**Adjusting strain along [100] under uniaxial stress to reach a target transverse strain in Si2GeO6 (C2)**

To find the strain along [100] under uniaxial stress that gives Si2GeO6 (C2) a transverse strain of −0.18 % (within 0.04 %), we ran a series of PET-OMat-S calculations in UPET. For this question, the choice is limited to -2.4, -1.2, +1.2 and +2.4 %, since those are the only settings at which runs are possible.

A first calculation at −2.4 % returns 0.36 %. At this point the result is too high. It is known that a crystal that is stretched in one direction usually shrinks across it. Following that, the next run uses +1.2 %, and the value there is −0.20 %. That meets the target within the tolerance, which ends the search after two runs.